Which of the crystals that contain tin has the wanted bulk modulus

We look among 9 crystals that contain tin for one with a bulk modulus of 155.1 GPa, within 2.0 GPa. The bulk modulus is calculated with PET-OMAD-S in UPET 0.3.1, one candidate after another.

The table below lists the volume per atom of each candidate, as known from earlier calculations.

| candidate | structure | volume per atom (Å³) |
|---|---|---|
| Sn4Se3S5 | Cm | 24.06 |
| HfNi2Sn | Heusler | 14.91 |
| CaIn2Sn | P4/mmm | 25.09 |
| CuAg11Sn4 | Fmm2 | 17.77 |
| SiGe4Sn | P3m1 | 24.09 |
| Li2AgSn | Heusler | 16.41 |
| MgSnPbSe3 | P3m1 | 25.04 |
| Cs2CdSnCl6 | P4/mmm | 30.82 |
| Si3Ge2Sn | P3m1 | 22.98 |

We know from earlier results that, within crystals that contain tin, a larger volume per atom usually comes with a lower bulk modulus, and we let this guide the choice. Starting with Si3Ge2Sn, we obtain a bulk modulus of 68.3 GPa. This is too low, so the next candidate should have a smaller volume per atom. We take HfNi2Sn, with a volume per atom of 14.91 Å³, and obtain 155.5 GPa. The result agrees with the target within the tolerance, so the search ends with this crystal.